# Identifying a crystal with a given minimum direct gap among crystals that contain oxygen

We search 10 crystals that contain oxygen for one with a minimum direct gap of 1.932 eV within 0.100 eV, calculating minimum direct gap with PBEsol+D3(BJ) in GPAW for one candidate at a time. The calculations used structures relaxed at the r2SCAN+D3(BJ) level. The candidates and their known mean atomic mass:

| candidate | structure | mean atomic mass (u) |
|---|---|---|
| In2Ge4O11 | P-1 | 40.95 |
| Ga2Ge4O11 | P-1 | 35.64 |
| AsPO4 | Pnma | 28.32 |
| TeH2O4 | P2_12_12_1 | 27.66 |
| ZnH2O2 | P-3m1 | 19.88 |
| Al2Ge4O11 | P-1 | 30.62 |
| MgSn5O6 | Cm | 59.49 |
| TeH2O3 | P1 | 29.60 |
| CdH2O2 | P-3m1 | 29.28 |
| LiHO | P4/nmm | 7.98 |

Among crystals that contain oxygen, previous calculations indicate that those with a higher mean atomic mass mostly have a smaller minimum direct gap, which is used to select the next candidate.

The first calculation, for TeH2O3, yields 3.743 eV. Since the result is too high, the next candidate has a higher mean atomic mass. In2Ge4O11, with 40.95 u, gives 1.049 eV. A straight line through the last two results places the target at a mean atomic mass of about 37.23 u. The closest remaining candidate is Ga2Ge4O11 (35.64 u), which gives 1.959 eV. This is the crystal that was sought, and the search ends.